Calculations with PBEsol in VASP were used to find the share of Ni replaced by Mn that brought the lattice parameter b of ZrNi (Cmcm) to 9.8150 Å, within 0.0050 Å. Runs were possible only at 0, 8.33, 12.5 and 25 %.

First run at 25 %: 9.6193 Å. The result of the first run, made at an end of the range of settings, was too low. That left only the settings on one side. 8.33 % was tried next and gave 9.8288 Å.

With the target between the values found at 8.33 % and 25 %, the next setting chosen was 12.5 %. It gave 9.8021 Å. Neither 8.33 % nor 12.5 % gave a result within the tolerance, although the target of 9.8150 Å fell between them and no setting lay between the two. The nearest result was 9.8021 Å, from 12.5 %. Interpolating linearly between them gave an estimate of about 10.5 %.

Each run described above is listed here in the order it was done.

```
share replaced (%)   b (Å)
25                  9.6193
8.33                9.8288
12.5                9.8021
```